Here is our question. At which biaxial strain in the (001) plane does the volume per atom of CaNi2O4 (I4_1/a) reach 11.174 Å³, within 0.030 Å³? We answer it with PBEsol calculations in Quantum ESPRESSO 7.5. Only the following settings can be chosen for a run: 0, +1.2, +2.4 and +3.6 %.

First we try 0 %. We obtain 10.614 Å³.

The current value is too low. Here the physics helps, since stretching a crystal usually gives it more volume. The next setting is therefore +2.4 %. It gives 10.985 Å³.

A straight line through the two latest points crosses the target at roughly +3.6 %. So we go to +3.6 %, the nearest setting. This gives 11.167 Å³.

The result is close enough to the target of 11.174 Å³. We can stop the search now.